Matching a desired minimum optical phonon frequency within a set of crystals of space group P3m1

To find a crystal among 11 crystals of space group P3m1 whose minimum optical phonon frequency is 60.4 cm⁻¹, within 2.0 cm⁻¹, we run PBE calculations in VASP 6.6.1 for one candidate at a time. We begin from the mean nearest-neighbour distance of each candidate, known from earlier calculations and shown in the table below.

\begin{tabular}{lr}
\hline
candidate & mean nearest-neighbour distance (Å) \\
\hline
Si6GeSn5 & 2.50 \\
Li3LaBiP & 2.73 \\
Al4As3P & 2.44 \\
Cd2SnSeS2 & 2.66 \\
AlGa2As3 & 2.48 \\
YAgSe2 & 2.71 \\
CdPbSe2 & 2.76 \\
ScAlIn2N4 & 2.05 \\
MgHg2Te2Se & 2.75 \\
Cd4Te3Se & 2.80 \\
ZnCd2HgTe4 & 2.80 \\
\hline
\end{tabular}

In earlier results for crystals of space group P3m1, the mean nearest-neighbour distance and the minimum optical phonon frequency mostly move in opposite directions, those with a larger mean nearest-neighbour distance having a lower minimum optical phonon frequency. We follow this trend in choosing.

The first candidate is ScAlIn2N4, and its minimum optical phonon frequency comes out as 71.3 cm⁻¹. Since the result is too high, we move to Al4As3P, whose mean nearest-neighbour distance of 2.44 Å is larger. Its result is 59.5 cm⁻¹. This crystal is the one we were looking for, found after two runs.